### Searching crystals that contain cadmium for the desired bulk modulus

Among 15 crystals that contain cadmium, the one with a bulk modulus of 52 GPa, within 1 GPa, was sought by calculating one candidate after another with Stillinger-Weber in LAMMPS 22 Jul 2025. Known from earlier work, the mean nearest-neighbour distance of each candidate appears in the table below.

```
candidate            mean nearest-neighbour distance (Å)
CdHg3Te2Se2 (Pm)                                  2.6745
CdHg4S5 (Imm2)                                    2.5327
Cd3Hg2SeS4 (R3m)                                  2.5386
Zn3CdHg2Se6 (Cm)                                  2.5064
Zn2CdHgSe2S2 (P3m1)                               2.4287
Zn4CdTe4Se (R3m)                                  2.6027
Cd4HgTe4S (Imm2)                                  2.6938
Zn2Cd3Hg3Se8 (Cmm2)                               2.5370
Cd4TeS3 (Cm)                                      2.5597
Cd4HgTe5 (I-4)                                    2.8015
CdHg2Se3 (Cm)                                     2.6254
Cd6Se5S (P31m)                                    2.5829
CdHg4Se5 (Imm2)                                   2.6287
Cd5Hg2Te6Se (Imm2)                                2.7481
Cd7HgTe2S6 (P3m1)                                 2.5551
```

Earlier results for crystals that contain cadmium show that those with a larger mean nearest-neighbour distance mostly have a lower bulk modulus, and this guided the choice of candidates.

The first candidate is Cd4HgTe4S, whose bulk modulus comes out as 47 GPa. The value is too low, which points to a crystal with a smaller mean nearest-neighbour distance, and CdHg2Se3, whose mean nearest-neighbour distance is 2.6254 Å, yields 52 GPa. This is the crystal that was sought, and the search ends here.